The question is at which biaxial strain in the (10-10) plane the volume per atom of AlH3 (R-3c) reaches 7.776 Å³, within 0.020 Å³. I answered it with PBEsol calculations in VASP 6.6.1. Only the following settings are available for the runs: -2.25, -1.5, -0.75 and 0 %.

A first calculation at 0 % comes out at 7.976 Å³. At this point the result is too high. The physics helps here: stretching a crystal usually gives it more volume. So -0.75 % is the sensible next step, and it returns 7.869 Å³.

A straight line through the last two runs reaches the target at about -1.40 %. The nearest available setting is -1.5 %, which gives 7.766 Å³. That is within the tolerance, so the search stops here.